The question was at which share of Hf replaced by Sn the volume per atom of HfO2 (P4_2/nmc) reaches 11.380 Å³, to within 0.030 Å³. I've tried to answer it with PBE calculations in the unnamed plane-wave code. The set-up only allows runs at 0, 25, 50, 75 and 100 %, so I can't check any intermediate values.

To begin with I did a run at 50 % and got 11.675 Å³.

Since the result is above the target and one run says nothing about the direction, I ran a second calculation at 0 %, which came to 11.399 Å³.

That falls within the tolerance, so no further runs were needed.